Using SevenNet-0 in SevenNet, we calculate the Debye temperature of 14 crystals that contain lead one at a time until one reaches 437.0 K, within 10.0 K. From earlier calculations, each candidate has the following volume per atom:

```
candidate,structure,volume per atom (Å³)
Pb2TeSe,R-3m,32.758
AlAu2PbO4,P-6m2,14.205
SrTi2PbO6,I4mm,12.951
Sn4PbTe4Se,I4/mmm,32.377
Mn4Co8PbSb3,Pm-3m,13.698
Sn4Pb2Te3Se3,P2/m,31.057
GePb3Se4,P4/mmm,28.551
Li2MgPbP2O8,P-3,11.204
BaHfSnPbO6,P4/mmm,14.500
Sr2ZrPbO6,P4mm,15.440
Cs4Sn3PbF12,Im-3m,22.510
La2SnPbO2,P4mm,24.486
CsInPb2F6,R3,22.868
CdSi2PbO7,C2,13.065
```

For crystals that contain lead, earlier results link a larger volume per atom to a lower Debye temperature in most cases. We let this steer the search.

We start with Mn4Co8PbSb3, whose Debye temperature comes out at 208.5 K.

Since the value lies below the target, we move to a smaller volume per atom and take Li2MgPbP2O8, at 11.204 Å³. It yields 450.9 K.

A straight line through the last two results puts the target at a volume per atom of about 11.347 Å³. Of the candidates left, SrTi2PbO6 comes nearest (12.951 Å³), and it gives 361.5 K.

With a target of 437.0 K, the results and the search rule bound the volume per atom below by 11.204 Å³ and above by 12.951 Å³. No untried candidate lies within these bounds, so the search stops after three runs without a result. The closest result is that of Li2MgPbP2O8, 450.9 K.